## Determination of the biaxial strain in the (001) plane that gives Ga2O3 (C2/m) a prescribed volume per atom

The volume per atom of Ga2O3 (C2/m) depends on the biaxial strain in the (001) plane. The setting at which it reaches 10.26 Å³, within 0.03 Å³, is located here by calculations with PBEsol in the unnamed plane-wave code. Calculations can be performed only at the following settings: -2, -1, 0, +1 and +2 %.

The first run, at 0 %, gives 10.56 Å³.

The next run uses -2 % and gives 10.28 Å³. This setting was chosen because the value so far was too high, and stretching a crystal usually gives it more volume.

The deviation from the target is within the tolerance, and the search ends here.